# Finding the biaxial strain in its plane that gives InSbTe2Se (single layer) a target film height

The target is a film height of 6.795 Å for InSbTe2Se (single layer), with a tolerance of 0.007 Å, and the setting to be varied is the biaxial strain in its plane. The calculations are done with PBE in VASP. Runs can be carried out only at -1, -0.5, 0, +0.5 and +1 %, so the answer has to be found among these settings.

The initial run is made at 0 % and gives 6.831 Å. The value lies above the target. Since one run alone does not indicate the direction to take, a second calculation is done at +0.5 %, which gives 6.795 Å. This is close enough to the target to end the search, which took two runs in total.